Here is how I looked for the pressure that brings the density of AuSbAsCl (P3m1) to 8.41 g/cm³, within 0.03 g/cm³. All runs used LDA in SIESTA. Runs are possible at 0, 2, 4 and 6 GPa and at no setting in between.

I started at 6 GPa, which gave 8.85 g/cm³. With the current value too high, and given that pressure raises the density, the sensible next step was 2 GPa. It produced 8.41 g/cm³. That was close enough, so the search ended after two runs.